# Which of the crystals of three elements has the wanted minimum direct gap

We have 16 crystals of three elements and want one whose minimum direct gap is 1.54 eV, plus or minus 0.10 eV. One candidate at a time, we calculate it with PW91 in ABINIT. One thing to keep in mind: the structures were relaxed beforehand with a different method, PBEsol.

For each candidate the mean atomic mass is already available, as listed below.

```
candidate  structure  mean atomic mass (u)
KSbO3            R-3                    42
Si5SnC6         P3m1                    28
GaAl3N4         P3m1                    26
LiBiO3           R-3                    53
AlInO3           R3c                    38
LiNbO3           R3c                    30
Cd2PbTe3        Imm2                   136
LiNbO3           R-3                    30
GaIn2P3        I-4m2                    65
Li3BiS3          R3c                    47
ScInN2          R-3m                    47
AlInP2           R3m                    51
Y3GaO6            R3                    43
SiGeO4         F-43m                    27
LuAl3O6           R3                    35
Li8PbO6          R-3                    24
```

The choice is guided by earlier results for crystals of three elements, in which a higher mean atomic mass mostly came with a smaller minimum direct gap. Let's begin with AlInO3. Its minimum direct gap is 2.47 eV. Since that's too high, we look for a higher mean atomic mass. For LiBiO3 the mean atomic mass is 53 u, and the result is 1.43 eV. Fitting a straight line through the last two results gives a mean atomic mass near 51 u. We pick AlInP2, at 51 u, the nearest one left, and get 1.61 eV. So this crystal is the match, and the search ends after three runs.